Which thickness of a film with (110) faces brings the electron affinity of ZnBeO2 (I-42d) to 3.643 eV, within 0.006 eV, can be answered with PBEsol calculations in Quantum ESPRESSO, and that is what was done here. The calculations can only be done at 4.5, 6, 7.5 and 9 Å, not at values in between.

The first run, at 4.5 Å, gives 3.521 eV.

The first run used the setting at the very end of the range, and its result was too low, so the search continued with the settings on the only side left, beginning with 7.5 Å. It gave 3.611 eV.

The last step went the right way but not far enough, so the next run is further on at 9 Å, giving 3.643 eV.

This is close enough to the target of 3.643 eV, and the search ends after three runs.